### Finding which of the crystals of space group P6_3mc that contain nitrogen reach a wanted band gap

This section asks which of 9 crystals of space group P6_3mc that contain nitrogen reaches a band gap of 1.5 eV, to within 0.1 eV. Candidates are calculated one by one with r2SCAN in VASP. The structures were not relaxed at the level used here. They were relaxed beforehand with PBEsol. The mean atomic mass of each candidate is already known and listed below.

```
candidate  mean atomic mass (u)
In5C3N                    69.35
NaSnN                     51.90
Al5C3N                    20.55
Al2InN3                   35.13
CrN                       33.00
Al3InN4                   31.47
WN                        98.92
Ga5C3N                    44.30
MoN                       54.98
```

Earlier results for crystals of space group P6_3mc that contain nitrogen show that those with a higher mean atomic mass mostly have a smaller band gap. This guides the choice of candidates.

Beginning with Al3InN4, the calculated band gap is 3.2 eV. Since the result is too high, In5C3N is chosen next for its higher mean atomic mass of 69.35 u. It yields 0.0 eV. Line through the last two results: mean atomic mass ≈ 51.59 u. Nearest candidate left is NaSnN at 51.90 u. It gives 1.5 eV. This crystal is therefore the one that was sought.